### Data for crystals of three elements: locating a given formation energy

The aim is to find which of 14 crystals of three elements has a formation energy of -1.49 eV/atom, to within 0.10 eV/atom. The formation energy is calculated with PBEsol in Quantum ESPRESSO, one candidate at a time.

For each candidate, the volume per atom is already known from previous calculations and is tabulated below.

| candidate | structure | volume per atom (Å³) |
|---|---|---|
| BaTiO3 | cubic perovskite | 12.59 |
| SnSiO4 | Pmn2_1 | 9.94 |
| NiPtGe3 | P3m1 | 16.04 |
| La2V2O9 | C2/m | 13.06 |
| Ti3Nb2N5 | Immm | 9.79 |
| HfZnO3 | R-3c | 11.72 |
| Zn3CoF8 | C2/m | 11.54 |
| Ti4NbN5 | I4/mmm | 9.57 |
| K2AgAs | P6_3/mmc | 28.04 |
| YAl2N3 | Immm | 10.55 |
| Hf3Ge3N8 | P-6 | 14.59 |
| Cu2PtIr | R3m | 13.15 |
| HfTiSi4 | Amm2 | 14.92 |
| Rb2Sn2O5 | P4/mmm | 16.15 |

Earlier results for crystals of three elements show that those with a larger volume per atom mostly have a higher formation energy. This trend, which holds for crystals of three elements, guides the choice of candidates.

The search starts with SnSiO4, which gives -2.14 eV/atom. The value is too low. A crystal with a larger volume per atom is taken next, La2V2O9 (13.06 Å³), and gives -2.55 eV/atom. The value for La2V2O9 departs from the target, contrary to expectation from its volume per atom. Other factors play a part, and the search proceeds. Since the result falls short of the target, Rb2Sn2O5 is chosen next for its larger volume per atom of 16.15 Å³. Its value is -1.53 eV/atom. Being within the tolerance, this crystal satisfies the search, and no further candidates are examined.